Calculations with LDA in VASP are used to find the biaxial strain in the (001) plane at which the minimum direct gap of AlInO3 (Cm) comes to 2.091 eV, allowing a deviation of 0.010 eV. It should be understood that results can be obtained solely at -3, -2, -1 and 0 %.

The initial run is made at 0 %. It gives 2.223 eV. The first run used a setting at one end of the available range, and its result was too high. Only settings on one side therefore remain, and the next run uses -1 %, which gives 2.169 eV. A straight line through the last two runs reaches the target at about -2.4 %. The nearest available setting is -2 %, which gives 2.084 eV. The deviation from the target is within the tolerance, and the search ends here.

A complete list of the runs, arranged in the order in which they were made, is given below.

| strain (%) | minimum direct gap (eV) |
|---|---|
| 0 | 2.223 |
| -1 | 2.169 |
| -2 | 2.084 |